**Adjusting pressure to set the lattice parameter c of ZnS (wurtzite)**

For ZnS (wurtzite), the pressure giving a lattice parameter c of 6.12 Å, within 0.01 Å, was sought. The runs used PBEsol in Quantum ESPRESSO. Runs were available for 0, 4, 8 and 16 GPa, and only for these.

The search began at 0 GPa, which gave 6.20 Å.

The value so far was too high. Because pressure usually shortens the lattice parameters, the next run used 4 GPa, which gave 6.12 Å. The target was reached at 4 GPa, with 6.12 Å. The search took two runs.